The aim was to find the strain along [001] under uniaxial stress that brings the density of NbC (rock salt) to 7.87 g/cm³, within 0.01 g/cm³. I calculated it with PBEsol in the unnamed code. My runs can be set up at -0.75, 0, +0.75 and +1.5 % and nowhere else.

My first run was at 0 %, and the result is 7.91 g/cm³. So far the value is too high. Since stretching a crystal usually lowers its density, I moved to +1.5 %, which gives 7.83 g/cm³. Drawing a straight line through the last two points puts the target at about +0.75 %. At +0.75 %, the closest available setting, the result is 7.87 g/cm³. The result meets the target of 7.87 g/cm³ within the tolerance, so the search ends after three runs.